Adjusting biaxial strain in the (100) plane to reach a target density for AgW6 (Fmmm)

Calculations with PBE in SIESTA are used to find the biaxial strain in the (100) plane that gives AgW6 (Fmmm) a density of 17.120 g/cm³, with a tolerance of 0.030 g/cm³. Runs are available at -1.6, -0.8, 0, +0.8 and +1.6 % and at no intermediate or further settings.

A first run at 0 % results in 17.465 g/cm³. The result so far is too high. Since stretching a crystal usually lowers its density, the next run used +0.8 %, which gave 17.301 g/cm³. A linear estimate based on the last two runs gives +1.68 %. This is rounded to the nearest available setting, +1.6 %, which gives 17.134 g/cm³. This is within the tolerance, so the search ends after three runs.